Search for the biaxial strain in the (001) plane that brings the in-plane stress of K2CuSb (Cmcm) to 0.6 GPa, within 0.1 GPa, using r2SCAN calculations in VASP. We are restricted to -2, -1, +1 and +2 %. Any other setting cannot be run.

Starting at +1 % gives 0.3 GPa.

+2 % next, because the value is too low and more stretching needs more tensile stress. Result: 0.6 GPa. That meets the target of 0.6 GPa within tolerance. No further runs needed.